# Screening crystals of three elements by band gap

The task is to find which of 10 crystals of three elements has a band gap of 2.1 eV, to within 0.2 eV. We work through the candidates one by one. The calculations use r2SCAN in VASP. The structures used here come from an earlier relaxation with PBE.

We already know the mean atomic mass for all candidates. The table shows these values.

| candidate | structure | mean atomic mass (u) |
|---|---|---|
| LaTaO4 | P-4m2 | 64.0 |
| Ni2WSb | Heusler | 105.7 |
| Li2CO3 | C2/c | 12.3 |
| VMnAs2 | P-3m1 | 63.9 |
| LiGaO2 | P3m1 | 27.2 |
| Ga3AlAs4 | Amm2 | 67.0 |
| CeHfO4 | P4/mmm | 63.8 |
| TaVC2 | P-6m2 | 64.0 |
| ZrHf2O6 | Immm | 60.5 |
| Mg5Te2S3 | I-4m2 | 47.3 |

The choice was guided by earlier results for crystals of three elements. In that group, those with a higher mean atomic mass mostly have a smaller band gap.

The first candidate is Mg5Te2S3. Its band gap comes out as 2.5 eV. That value is too high. We move to a higher mean atomic mass and take ZrHf2O6, whose mean atomic mass is 60.5 u. The result is 4.0 eV. With ZrHf2O6, we got further from the target. This does not fit the rule of thumb. The mean atomic mass is only part of the story. The search continues. Since the result is too high, we look for a higher mean atomic mass. Ga3AlAs4 has 67.0 u. Its result is 0.8 eV. That value is too low. We move to a lower mean atomic mass and take CeHfO4, whose mean atomic mass is 63.8 u. The result is 2.1 eV. That matches the target of 2.1 eV within the tolerance. The search ends with this crystal.